We searched for the pressure that gave Ge6Te2Se3S (C2/m) a mean nearest-neighbour distance of 2.7542 Å, within 0.0040 Å. The calculations used PBEsol in GPAW 26.7.0. The answer had to come from runs at 0, 1.5, 3 and 4.5 GPa. Those were the only settings allowed.

At 0 GPa, the first run gave 2.7617 Å.

The current value was too high. The next step followed from the fact that pressure usually brings the atoms closer together. We chose 1.5 GPa. It gave 2.7421 Å.

0 GPa and 1.5 GPa were neighbouring settings. The target of 2.7542 Å lay between their results. Neither result was within the tolerance. The closer one was 0 GPa, at 2.7617 Å. A straight line between the two results reached the target at about 0.6 GPa.